Which of 12 crystals that contain fluorine has a formation energy of −1.576 eV/atom, within 0.100 eV/atom? We calculate the formation energy with rev-vdW-DF2 in Quantum ESPRESSO 7.5, one candidate at a time. First, the mean nearest-neighbour distance of every candidate. Earlier calculations give these values:

| candidate | mean nearest-neighbour distance (Å) |
|---|---|
| NbAlF8 (Amm2) | 1.7767 |
| PTeF (P-6m2) | 2.6633 |
| SnPbSbF (Amm2) | 2.8707 |
| PbF2 (Pnma) | 2.4555 |
| SnH4N2F2 (C2/m) | 1.3224 |
| SnPbF4 (C222_1) | 2.2478 |
| CdSiF6 (P4/mmm) | 1.8478 |
| WAsF (P-6m2) | 2.4798 |
| ScNbF8 (Amm2) | 1.9551 |
| As2I2F11 (C2) | 1.8968 |
| AuBiF4 (Cmmm) | 2.2982 |
| WBiF (P-6m2) | 2.6434 |

Among crystals that contain fluorine, a larger mean nearest-neighbour distance mostly goes with a higher formation energy, according to earlier results. That helps us pick the next candidate.

First up is ScNbF8, with a formation energy of −3.444 eV/atom. We are below the target. So we look for a larger mean nearest-neighbour distance. PTeF, at 2.6633 Å, gives −0.086 eV/atom. Draw a straight line through the last two results. It reaches the target near a mean nearest-neighbour distance of 2.3491 Å. The closest remaining candidate is AuBiF4 (2.2982 Å), and it gives −1.578 eV/atom. So the search ends here, after three runs. This is the crystal we wanted.